### Locating a crystal with a given minimum direct gap among films that contain nitrogen

For 14 films that contain nitrogen, a minimum direct gap of 2.7 eV is sought, within 0.1 eV. One candidate at a time is calculated, using PBE in VASP. Values of mean nearest-neighbour distance from earlier calculations are available for all candidates. They are shown here.

```json
[
  {"candidate": "Ge2SiN4(010)", "crystal structure": "P2_1/m", "film": "6.1 Å", "mean nearest-neighbour distance (Å)": 1.7345},
  {"candidate": "AlN(110)", "crystal structure": "zinc blende", "film": "7.8 Å", "mean nearest-neighbour distance (Å)": 1.8509},
  {"candidate": "GaAlN2(010)", "crystal structure": "Cm", "film": "4.8 Å", "mean nearest-neighbour distance (Å)": 1.8531},
  {"candidate": "Ti2N2O(010)", "crystal structure": "Cmc2_1", "film": "12.1 Å", "mean nearest-neighbour distance (Å)": 1.8332},
  {"candidate": "NbN(110)", "crystal structure": "I4_1md", "film": "5.1 Å", "mean nearest-neighbour distance (Å)": 2.1216},
  {"candidate": "Sc2Al3GaN6(100)", "crystal structure": "C2/m", "film": "13.6 Å", "mean nearest-neighbour distance (Å)": 2.0268},
  {"candidate": "BN(110)", "crystal structure": "–", "film": "9 Å, B at the surface", "mean nearest-neighbour distance (Å)": 1.5264},
  {"candidate": "YSc2N3(010)", "crystal structure": "Immm", "film": "9.4 Å", "mean nearest-neighbour distance (Å)": 2.2370},
  {"candidate": "In2AsN(11-20)", "crystal structure": "P3m1", "film": "3.9 Å", "mean nearest-neighbour distance (Å)": 2.2068},
  {"candidate": "Al2GaAsN2(100)", "crystal structure": "P2_1", "film": "10.3 Å", "mean nearest-neighbour distance (Å)": 1.9948},
  {"candidate": "Y2ScAlN4(11-20)", "crystal structure": "R-3m", "film": "4.9 Å", "mean nearest-neighbour distance (Å)": 2.1180},
  {"candidate": "AlGa2As2N(010)", "crystal structure": "Imm2", "film": "3.8 Å", "mean nearest-neighbour distance (Å)": 2.1561},
  {"candidate": "AlIn5N6(10-10)", "crystal structure": "P31m", "film": "5.3 Å", "mean nearest-neighbour distance (Å)": 2.0311},
  {"candidate": "YScIn2N4(010)", "crystal structure": "C2/m", "film": "6.7 Å", "mean nearest-neighbour distance (Å)": 2.1627}
]
```

It has been found for films that contain nitrogen that, where the mean nearest-neighbour distance is larger, the minimum direct gap is mostly smaller. This guides the search.

The first candidate is YScIn2N4(010). Its minimum direct gap comes out as 0.3 eV.

This is too low. So a crystal with a smaller mean nearest-neighbour distance is taken next: Ge2SiN4(010), with 1.7345 Å. It gives 1.3 eV.

The result is too low. A smaller mean nearest-neighbour distance is therefore sought. BN(110) is chosen (1.5264 Å), and it gives 2.7 eV.

The target of 2.7 eV is met by this crystal. The search stops here.